Target: a band gap of 1.14 eV, within 0.10 eV. Candidates: 11 crystals of space group Imm2. Method: r2SCAN in VASP, one candidate per run.

Each candidate has a volume per atom from earlier calculations. These are listed below.

```
candidate,volume per atom (Å³)
NbTe,32.23
Al2InN3,11.91
TiO2,11.40
GaP,20.28
MgS,22.62
Al3Sb2P,26.14
CuSb,24.39
Al2GaSb3,29.27
RuTe,25.04
Ga3AsP2,21.04
YAl3N4,11.62
```

Previous results on crystals of space group Imm2 indicate that the band gap is mostly smaller when the volume per atom is larger. This trend directs the search. Run 1: YAl3N4, with a band gap of 2.44 eV. Since the value is above the target, the search moves to a larger volume per atom. GaP, at 20.28 Å³, yields 1.85 eV. A straight line through the last two results puts the target at a volume per atom of about 30.70 Å³. Of the remaining candidates, Al2GaSb3 comes nearest (29.27 Å³) and gives 1.06 eV. With this result inside the tolerance, the crystal is identified and the search is complete after three runs.